Goal: find the strain along [001] under uniaxial stress that brings the mean nearest-neighbour distance of TaW (Cmmm) to 2.794 Å within 0.002 Å, using PBE calculations in ABINIT 10.8.3. For this check, calculations are possible at -2.25, -1.5, -0.75 and 0 % only, and I cannot add intermediate settings.

The first run, at -2.25 %, gives 2.762 Å. Status: the value is too low. From physics, stretching a crystal usually moves its atoms apart. I therefore ran -0.75 % next, which returned 2.784 Å. The straight line through the last two results meets the target at about -0.07 %. At 0 %, the closest setting, the result is 2.795 Å. That meets the target within tolerance. I ended the search after three runs.